Targeting a given substitution energy within nitrogen-doped crystals

To find a crystal with a substitution energy of 2.190 eV within 0.200 eV among 10 nitrogen-doped crystals, candidates are calculated one after another with MACE-MPA-0 in MACE. For each candidate, the change in volume per atom is known from earlier calculations and appears in the following table.

| candidate | crystal structure | defect | change in volume (%) |
|---|---|---|---|
| Ba2TiNbO6 | P4/mmm | N-doped, cell of 40 atoms | 1.290 |
| Sn3Te2Se | P-3m1 | N-doped, cell of 24 atoms | 0.782 |
| ZrO2 | P4_2/nmc | N-doped, cell of 24 atoms | 1.028 |
| MoB2 | P6_3/mmc | N-doped, cell of 48 atoms | -0.417 |
| La2MgHfO6 | P2_1/c | N-doped, cell of 40 atoms | 0.443 |
| TiRu3O8 | Cmmm | N-doped, cell of 24 atoms | -0.152 |
| LaScTa2O8 | Cm | N-doped, cell of 24 atoms | 0.694 |
| SiC | R3m | N-doped, cell of 40 atoms | -0.458 |
| TiTa3Al2C2 | P3m1 | N-doped, cell of 32 atoms | -0.414 |
| Cu3AsS4 | I-42m | N-doped, cell of 32 atoms | -3.485 |

For nitrogen-doped crystals, earlier results link a larger change in volume per atom with a higher substitution energy in most cases, which indicates where to look next.

The first candidate is N-doped ZrO2, with a substitution energy of 4.938 eV. A value that is too high calls for a smaller change in volume per atom, so N-doped SiC, whose change in volume per atom is -0.458 %, is calculated next, giving -1.042 eV. Following a straight line through the two latest results, the target lies at a change in volume per atom near 0.345 %, so N-doped La2MgHfO6 (0.443 %), the nearest remaining candidate, is tried and gives 4.893 eV. Joining the last two points by a straight line gives about 0.033 % as the change in volume per atom for the target. Among those left, N-doped TiRu3O8 at -0.152 % is nearest, with a result of 2.341 eV. This is the crystal sought, and the search ends.